Which of 14 crystals that contain chlorine has an elastic constant C12 of 40.55 GPa, within 0.80 GPa? The elastic constant C12 is calculated for one candidate at a time with GFN1-xTB in tblite. The candidates and their volume per atom, as found in earlier calculations, are as follows.

```
candidate    structure  volume per atom (Å³)
CuAg3Cl4          R-3m                 20.20
Ag3AuCl4         P-43m                 27.74
Ag5AuCl6            R3                 27.72
CuAgCl2            R3m                 23.71
Cu5Cl4F         I4/mmm                 16.92
Ag5Cl4F         I4/mmm                 21.95
CuCl          wurtzite                 20.91
AgCl         rock salt                 21.72
LiAg3Cl4         P-43m                 24.63
CuCl       zinc blende                 20.89
Ag2ICl            R-3m                 25.21
Cu2ICl            R-3m                 20.52
Cu5AuCl6            R3                 21.88
Ag3Br2Cl         P-3m1                 23.95
```

For crystals that contain chlorine, earlier results suggest that the elastic constant C12 is mostly lower where the volume per atom is larger. The choice of candidates follows this trend. Starting with Ag2ICl, the elastic constant C12 comes out at 50.97 GPa. To bring the value down, a crystal with a larger volume per atom is chosen: Ag3AuCl4, at 27.74 Å³. It gives 40.91 GPa. That matches the target of 40.55 GPa, and the search stops with this crystal.